Question: which pressure gives Si11Ge3 (Imm2) a lattice parameter c of 37.9021 Å, within 0.0400 Å? It is answered by runs with SevenNet-l3i5 in SevenNet 0.13.0. Runs can be done only at 0, 1.5, 3 and 6 GPa.

To begin, 1.5 GPa is tried, giving 38.4624 Å.

So far the result is too high, and pressure usually shortens the lattice parameters. This points to 6 GPa as the next setting. It gives 37.8878 Å. This is within the tolerance, so the search ends here.